### Finding the biaxial strain in the (10-10) plane at which ZnO (wurtzite) reaches a target phonon-limited electron mobility at 300 K in the strained plane

Our aim is to find the biaxial strain in the (10-10) plane at which ZnO (wurtzite) has a phonon-limited electron mobility at 300 K in the strained plane of 322 cm²/(V s), within 2 cm²/(V s). To this end we carry out a series of r2SCAN calculations in VASP 6.6.1. The mobility also draws on other calculations: HSE06 bands from VASP, and GGA electron–phonon couplings from Quantum ESPRESSO. We should keep in mind that runs are possible only at -0.8, 0, +0.8 and +1.6 %.

Our first run is made at 0 % and returns 341 cm²/(V s).

That lies above the target. With only one run we do not yet know which way to move, so we add a run at +1.6 %, which yields 365 cm²/(V s).

A straight line through the last two runs reaches the target at about -1.27 %. The nearest available setting is -0.8 %, which gives 322 cm²/(V s).

That falls within the tolerance, so no further runs are needed, and the search is complete after three runs.